## Control of the lattice parameter a of GaCuSeS (Cc) by pressure

At which pressure does the lattice parameter a of GaCuSeS (Cc) reach 7.50 Å, within 0.01 Å? We answer this with PET-OMat-S+D3(BJ) calculations in UPET 0.3.1. Calculations are available only at 0, 2, 4 and 8 GPa.

The run at 0 GPa returns 7.71 Å. The value is too high. Since pressure usually shortens the lattice parameters, the next setting is 4 GPa, which gives 7.59 Å. From a straight line through the last two points, the target lies near 7.0 GPa. The run at 8 GPa, closest to it, yields 7.50 Å. This meets the target of 7.50 Å within tolerance, ending the search after three runs.